We wanted to find the strain along [010] under uniaxial stress at which the volume per atom of TiSi2O6 (C2) came to 14.332 Å³, within 0.020 Å³, and answered this with PET-MAD-S 1.6 calculations in UPET. Runs could be carried out only at -0.8, 0, +0.8 and +1.6 %, so the search was restricted to these settings.

At 0 %, the first calculation gave 14.431 Å³. The result so far was too high. Since stretching a crystal usually gives it more volume, the next run used -0.8 %, which gave 14.343 Å³. The value was within the tolerance of the target, which ended the search.